Here the search is over 13 crystals of space group P3m1 for a maximum zone-centre phonon frequency without LO shift of 1028.3 cm⁻¹, allowing 30.0 cm⁻¹. The calculations are done one at a time with MACE-MPA-0 in MACE.

The table below lists the mean atomic mass of each candidate, which is known in advance.

| candidate | mean atomic mass (u) |
|---|---|
| CaZn2CdO4 | 43.41 |
| ScAgSO | 50.22 |
| Ge7Sn2C3 | 65.16 |
| AgAuPd2Sn2 | 125.85 |
| Cd6TeSe4S | 95.83 |
| SrGeCO | 47.06 |
| Al2GaBN4 | 23.82 |
| InNi3CuAg | 77.05 |
| WMoN2 | 76.95 |
| TaCo3Ru2 | 93.31 |
| SrCd2SbP | 93.03 |
| Co2NiRh | 69.87 |
| Sc2Al5BN8 | 21.73 |

In crystals of space group P3m1, the mean atomic mass and maximum zone-centre phonon frequency without LO shift have tended to move in opposite directions in earlier results: a higher mean atomic mass mostly means a lower maximum zone-centre phonon frequency without LO shift. That guides the search.

First up is Co2NiRh, and its maximum zone-centre phonon frequency without LO shift is 250.1 cm⁻¹. That falls short, so the next candidate is Sc2Al5BN8, with a lower mean atomic mass of 21.73 u. Its result is 1058.4 cm⁻¹. The linear estimate from the last two results is a mean atomic mass of roughly 23.52 u. Al2GaBN4, with 23.82 u, is the closest of those left, and its result is 1022.2 cm⁻¹. With this result the crystal counts as a match for 1028.3 cm⁻¹, and no further candidates need to be checked.